Dependence of the density of CsLaZr2O6 (Amm2) on strain along [010] under uniaxial stress

Calculations with r2SCAN in the unnamed plane-wave code were used to find the strain along [010] under uniaxial stress at which CsLaZr2O6 (Amm2) has a density of 6.32 g/cm³, within 0.01 g/cm³. The calculations are limited to -3, -2, -1 and 0 %.

The initial run at 0 % resulted in 6.22 g/cm³. So far the result is too low. It is known that stretching a crystal usually lowers its density. The search therefore moves to -2 %. There the value is 6.29 g/cm³. The last two runs define a straight line that meets the target at roughly -2.9 %. The nearest setting we could use was -3 %, and it gave 6.32 g/cm³. This meets the tolerance. In total, the search required three runs.